The question here is at which biaxial strain in the (0001) plane the density of MoTe2 (P6_3/mmc) reaches 8.02 g/cm³, within 0.03 g/cm³. Calculations with LDA in CP2K are used to answer it. Within this work, runs are possible at -3, -1.5, 0, +1.5 and +3 % and at no other settings.

At 0 %, the first run yields 7.84 g/cm³. It is known that stretching a crystal usually lowers its density. With the present value too low, the next run therefore uses -3 %, which yields 8.19 g/cm³.

The last two runs, joined by a straight line, place the target at about -1.5 %. At -1.5 %, the nearest setting to that, the result is 8.02 g/cm³. The tolerance is satisfied at this point, which concludes the search.